### Dependence of the Fermi velocity of MnCo3 (P4/mmm) on the biaxial strain in the (001) plane

The question here is which biaxial strain in the (001) plane gives MnCo3 (P4/mmm) a Fermi velocity of 1.947 ×10⁵ m/s, within 0.010 ×10⁵ m/s. It is answered by a series of PBEsol calculations in VASP. Calculations are available only at the settings -2, -1, 0, +1 and +2 %.

The initial run is made at −2 % and gives 2.088 ×10⁵ m/s. First run: extreme setting, value too high. Only the settings on one side remain, so −1 % comes next. Result: 2.054 ×10⁵ m/s. A linear estimate from the last two results places the target near +2.1 %. The closest setting that can be used is +2 %, and it yields 1.873 ×10⁵ m/s. From the last two runs, a linear estimate puts the target at roughly +0.8 %. At +1 %, the nearest setting available, the result is 1.942 ×10⁵ m/s. That result is within the tolerance, and the search is complete after four runs.